Using PBEsol in the unnamed plane-wave code, we vary the pressure for Si2SnCO8 (P3m1) until its band gap comes to 2.786 eV, within 0.020 eV. The set of possible settings is limited to 0, 1.5, 3, 4.5 and 6 GPa.

Our first run is at 3 GPa. It yields 2.897 eV. This is too high, and one run does not tell us which way to go. A second run at 6 GPa gives 3.090 eV. A linear estimate from the last two runs puts the target near 1.3 GPa. We run at 1.5 GPa, the closest setting available, and get 2.788 eV. This result is close enough to 2.786 eV, so we stop here.

Here is the full list of runs, kept in the order in which they were made.

```
pressure (GPa)  band gap (eV)
3                       2.897
6                       3.090
1.5                     2.788
```